A search of crystals that contain sulfur for a given band gap

The question to be answered is which of 15 crystals that contain sulfur has a band gap of 3.8 eV, within 0.1 eV. The band gap is calculated for one candidate at a time with LDA in ABINIT. All structures used here had been relaxed beforehand, with PBEsol.

The search is guided by the mean atomic mass, which is known for each candidate and given in the table below.

| candidate | structure | mean atomic mass (u) |
|---|---|---|
| MgZnSeS | P3m1 | 50.18 |
| WSO6 | P4mm | 38.99 |
| Y2Tl2Te3S | Cm | 125.18 |
| W2MoS6O3 | Cmmm | 58.67 |
| Li2S | antifluorite | 15.31 |
| Hg4Se3S | P-4m2 | 133.92 |
| KHS | Pmc2_1 | 24.06 |
| Rb2S | Pnma | 67.67 |
| NaScS2 | R-3m | 33.02 |
| Zn2SeS | R3m | 60.45 |
| BaSrC4S4N4 | C2 | 32.66 |
| BaC2S2N2 | C2/c | 36.21 |
| Ba4S3O | Pm-3m | 82.69 |
| ReW2S6O3 | Cmmm | 66.19 |
| HfS2 | P2_1/c | 80.87 |

For crystals that contain sulfur, earlier results indicate that the band gap is mostly smaller where the mean atomic mass is higher. This trend is used in choosing the next candidate. A first calculation is made for Y2Tl2Te3S, giving 0.8 eV. As the result is too low, BaC2S2N2 is taken next, its mean atomic mass of 36.21 u being lower. The calculation gives 3.7 eV. The crystal sought has thus been found, after two runs.